For NbWTe4 (single layer), we searched for the biaxial strain in its plane yielding a work function of 4.64 eV within 0.01 eV, with each run calculated at the BLYP level in VASP. All calculations were carried out on structures that had been relaxed beforehand using PBE. Runs can be carried out only at -1.5, 0, +1.5 and +3 %, with no intermediate settings.

Starting at 0 %, we obtain 4.69 eV. This is too high, and since a single run does not show which direction to take, a second run was made at +3 %, giving 4.72 eV. The value moved away from the target. Going in the opposite direction, to −1.5 %, gives 4.64 eV. The value is within the tolerance, which ends the search.